Target for this series: a volume per atom of 10.83 Å³ for ZrRuN2 (R-3m), within 0.03 Å³, by adjusting the biaxial strain in the (0001) plane. Calculations are done with PBE in VASP 6.6.1. No settings other than -2, -1, 0, +1 and +2 % could be computed in this series.

The first run, at 0 %, gave 10.69 Å³. Since the value so far is too low and stretching a crystal usually gives it more volume, the search continued with +1 %. This run gave 10.82 Å³. This result falls within the accepted tolerance around the target of 10.83 Å³. No further setting was tested.